## Finding a match for a specified mean nearest-neighbour distance among crystals that contain chromium

The goal was to identify which of 13 crystals that contain chromium has a mean nearest-neighbour distance of 2.117 Å to within 0.020 Å. For this purpose, the mean nearest-neighbour distance was calculated with MACE-MPA-0 in MACE, one candidate after another.

As a guide to the search, the table below lists the mean atomic mass of each candidate, which is already known.

\begin{tabular}{lrr}
\hline
candidate & structure & mean atomic mass (u) \\
\hline
Cr2C & CdI2 type & 38.67 \\
CrHO2 & I4/m & 21.25 \\
K3Cr2AgO8 & P-3m1 & 32.65 \\
CrMoO6 & P4/mmm & 30.49 \\
TaCrO4 & I-4m2 & 49.49 \\
MnCrAlSb & P2\_1 & 63.92 \\
Cr3Ge & P6\_3/mmc & 57.15 \\
Mn3Cr3O8 & R-3m & 32.06 \\
NbCrC2 & P-6m2 & 42.23 \\
Cr3Fe3Ge2 & P-6m2 & 58.60 \\
Cr4GaCuS8 & F-43m & 42.70 \\
Nb3Cr2N5 & C2/m & 45.27 \\
Cr4MoN5 & R-3m & 37.40 \\
\hline
\end{tabular}

Since earlier results for crystals that contain chromium show that a larger mean nearest-neighbour distance is mostly found where the mean atomic mass is higher, the search was directed accordingly. We began with Cr4GaCuS8, for which the calculation yields 2.337 Å. The value exceeds the target, and we therefore selected K3Cr2AgO8, whose mean atomic mass of 32.65 u is lower. Its calculation gives 1.954 Å. Going by a linear estimate through the last two results, the target lies at a mean atomic mass near 36.93 u. Among the remaining crystals, Cr4MoN5 is closest with 37.40 u, and it gives 2.069 Å. A straight line through the last two results puts the target at a mean atomic mass of about 39.38 u. Of those left, Cr2C comes nearest (38.67 u), and it gives 1.949 Å. The value for Cr2C departs further from the target, against the expected trend, so the mean atomic mass evidently does not determine the outcome on its own. We nevertheless continued the search. As the value lies below the target, the search continued with NbCrC2, which has a higher mean atomic mass of 42.23 u and gives 2.118 Å. This crystal is therefore the one sought, and the search ended after five runs.